This search goes through 12 point defects in crystals that contain sulfur, calculating the maximum gap near the Fermi level of each in turn with r2SCAN in VASP, until one reaches 0.43 eV within 0.07 eV.

Each candidate's distance to the site's neighbours, known from earlier calculations, is shown in the table.

```
candidate   crystal structure                      defect  mean distance to neighbours (Å)
ZnAlGaS4                  I-4   B-doped, cell of 35 atoms                            1.975
Zn2BeHg3S6                 Cm                     16.7% I                            2.999
MgZn2CdS4                P3m1  Hg-doped, cell of 32 atoms                            2.528
AlAgS2                  I-42d  Ge-doped, cell of 32 atoms                            2.403
SnS2                    Fd-3m   N-doped, cell of 24 atoms                            2.202
Mg2Hg2SeS3               Fmm2  Sb-doped, cell of 32 atoms                            2.740
Zn2SeS                   P3m1  Al-doped, cell of 36 atoms                            2.365
Cu2ZnSnS4               I-42m  Lu-doped, cell of 32 atoms                            2.529
ZnHgS2                     Cm  Se-doped, cell of 36 atoms                            2.533
BaCu2S2                I4/mmm  Rb-doped, cell of 25 atoms                            3.319
Sn4Se3S5                  R3m  Nb-doped, cell of 24 atoms                            2.567
GePbTeS                   R3m                      25% As                            2.559
```

Among point defects in crystals that contain sulfur, earlier results show that a larger distance to the site's neighbours mostly goes with a smaller maximum gap near the Fermi level, and the choice follows this.

1. For Ge-doped AlAgS2, the first candidate, the maximum gap near the Fermi level is 1.07 eV.
2. With the value too high, Nb-doped Sn4Se3S5 is tried next for its larger distance to the site's neighbours of 2.567 Å. Result: 0.45 eV.

This crystal is the one sought, matching 0.43 eV. The search ends after two runs.